Finding the strain along [001] under uniaxial stress at which WMoO6 (Cmm2) has the required minimum direct gap

At which strain along [001] under uniaxial stress does the minimum direct gap of WMoO6 (Cmm2) reach 1.259 eV, within 0.030 eV? This is answered with rSCAN calculations in Quantum ESPRESSO. Before these calculations, all structures were relaxed with r2SCAN. The accessible settings are limited to -3, -1.5, 0, +1.5 and +3 %, and no intermediate values can be run.

A first run at +1.5 % yields 1.199 eV.

Too low so far. With only one run the direction is unknown, so -1.5 % is tried next and gives 1.560 eV.

The results at -1.5 % and +1.5 % lie on either side of the target. A run at 0 %, between them, gives 1.359 eV.

Between the neighbouring settings 0 % and +1.5 % lies the target of 1.259 eV, but neither result is within the tolerance. The nearest result belongs to +1.5 %, at 1.199 eV. Interpolating linearly between the two gives about +0.9 % as the point where the target would be reached.

All runs described above are listed below in the order in which they were made.

```
strain (%),minimum direct gap (eV)
1.5,1.199
-1.5,1.560
0,1.359
```